## Finding the thickness of a film with (11-20) faces that gives WN2 (P6_3/mmc) the mean nearest-neighbour distance I want

Which thickness of a film with (11-20) faces brings the mean nearest-neighbour distance of WN2 (P6_3/mmc) to 1.541 Å, within 0.003 Å, can be answered with PBE calculations in Quantum ESPRESSO 7.5, and that is what was done here. We can run the calculation at 4.4, 5.9, 7.3 and 8.8 Å and at no other setting.

Starting at 5.9 Å, the calculation yields 1.577 Å. That is higher than wanted. To find out in which direction to move, a second run was done at 4.4 Å, with the result 1.541 Å. That falls within the tolerance, so no further runs are needed.